The question was which of these 11 crystals of three elements has a density of 9.3 g/cm³, give or take 0.2 g/cm³. I ran the candidates one by one with PBEsol in the unnamed plane-wave code. Here are the candidates with their known mean atomic masses:

```
candidate         structure  mean atomic mass (u)
BiTeBr                 P3m1                138.83
Sc7VN8                Fm-3m                 29.86
Ga7ReAs8                 P1                 79.60
Ru2AlC             P6_3/mmc                 60.28
BaSnO3     cubic perovskite                 60.81
LaPtSi               I4_1md                120.69
V4GeS8                 Imm2                 40.99
Na2CO3                 C2/m                 17.66
Ni3Pb2S2               R-3m                 93.51
CoPdO2                 R-3m                 49.34
CaSnF6                  R-3                 34.10
```

Earlier results for crystals of three elements show that those with a higher mean atomic mass mostly have a higher density. I used that to pick the next candidate.

CoPdO2 came first, with a result of 8.1 g/cm³.

Too low. Next was BaSnO3, with a higher mean atomic mass of 60.81 u. The result was 7.2 g/cm³.

With BaSnO3 the result moved the wrong way. So mean atomic mass isn't the only factor. I continued from there. Since the value was below the target, Ni3Pb2S2 was tried next, with a higher mean atomic mass of 93.51 u. The result was 9.0 g/cm³.

That is too low, so I picked a crystal with a higher mean atomic mass: LaPtSi, at 120.69 u. It gave 9.3 g/cm³.

LaPtSi comes out at 9.3 g/cm³, which meets the target. That took four runs.